The task is to find, among 14 films with (010) faces that contain indium, one with a surface energy of 0.45 J/m², give or take 0.05 J/m². Candidates are calculated one by one with PBEsol in VASP.

Previous calculations supply the mean nearest-neighbour distance of all the candidates, gathered in the table below.

| candidate | crystal structure | film | mean nearest-neighbour distance (Å) |
|---|---|---|---|
| In3SbAsP(010) | Imm2 | 4.4 Å | 2.58 |
| InBr(010) | Cmcm | 6.0 Å | 2.97 |
| GaIn2AsP2(010) | Imm2 | 12.3 Å | 2.44 |
| In2O3(010) | Pbcn | 5.5 Å | 2.09 |
| AlGaIn4N6(010) | Cm | 15.3 Å | 1.99 |
| GaIn2P3(010) | Imm2 | 6.1 Å | 2.44 |
| GaIn3P4(010) | Cm | 10.2 Å | 2.44 |
| AlGaInN3(010) | Cm | 9.8 Å | 1.91 |
| GaIn2(010) | Fmmm | 7.2 Å | 3.01 |
| Sc4InN5(010) | Immm | 6.8 Å | 2.20 |
| Al2GaInSb4(010) | Cm | 11.0 Å | 2.67 |
| LuYInNi2(010) | Amm2 | 7.7 Å | 2.56 |
| GaIn4As4P(010) | Imm2 | 6.3 Å | 2.56 |
| InAlSb2(010) | Cm | 5.6 Å | 2.89 |

Looking at earlier results for films with (010) faces that contain indium, a larger mean nearest-neighbour distance generally comes with a lower surface energy. This trend, limited to films with (010) faces that contain indium, shapes the search.

For Sc4InN5(010), the first crystal calculated, the surface energy is 1.22 J/m². The last result is too high. Going to a larger mean nearest-neighbour distance means In3SbAsP(010), with 2.58 Å, and its result is 0.44 J/m². This crystal is the one the search set out to find.